Using PBEsol in the unnamed code, we work through 12 nitrogen-doped crystals, one at a time, in search of a substitution energy of 1.27 eV within 0.30 eV.

Previous calculations already determine the change in volume per atom for every candidate, which the table summarises.

\begin{tabular}{lrrr}
\hline
candidate & crystal structure & defect & change in volume (\%) \\
\hline
SrTiO3 & cubic perovskite & N-doped, cell of 40 atoms & 0.53 \\
HfNb3O8 & Immm & N-doped, cell of 24 atoms & 0.10 \\
SiGeO4 & C222\_1 & N-doped, cell of 24 atoms & 0.67 \\
NbWSi2C4 & P3m1 & N-doped, cell of 32 atoms & -0.58 \\
Ga2CO & R3m & N-doped, cell of 28 atoms & -0.73 \\
K2PtC2 & P-3m1 & N-doped, cell of 30 atoms & 0.21 \\
ZnGa2S4 & I-4 & N-doped, cell of 35 atoms & -1.81 \\
La2Si2O7 & P2\_1/m & N-doped, cell of 44 atoms & 0.89 \\
Ga2O3 & C2/m & N-doped, cell of 30 atoms & 0.77 \\
Cr23C6 & Fm-3m & N-doped, cell of 29 atoms & -0.27 \\
ScB2 & P6/mmm & N-doped, cell of 24 atoms & -1.96 \\
Sr2RuO4 & I4/mmm & N-doped, cell of 35 atoms & 0.38 \\
\hline
\end{tabular}

Earlier results establish a rule that holds for nitrogen-doped crystals: the change in volume per atom and the substitution energy mostly rise together. This rule steers the search.

1. For the first candidate, N-doped La2Si2O7, the calculation yields 5.60 eV.
2. To bring the result down, we take a crystal with a smaller change in volume per atom, namely N-doped NbWSi2C4 at -0.58 %. Its result is -1.75 eV.
3. The last two results, joined by a straight line, point to a change in volume per atom of about 0.02 %. Among the candidates left, N-doped HfNb3O8 with 0.10 % is nearest, and its result is 2.81 eV.
4. A linear estimate from the last two results places the target near a change in volume per atom of -0.13 %. The nearest remaining candidate is N-doped Cr23C6 (-0.27 %), which yields -0.46 eV.

None of the untried candidates has a change in volume per atom between -0.27 % and 0.10 %, the range in which the results so far and the search rule place the wanted crystal. The search therefore ends after four runs without finding it. The closest value belongs to N-doped HfNb3O8, at 2.81 eV.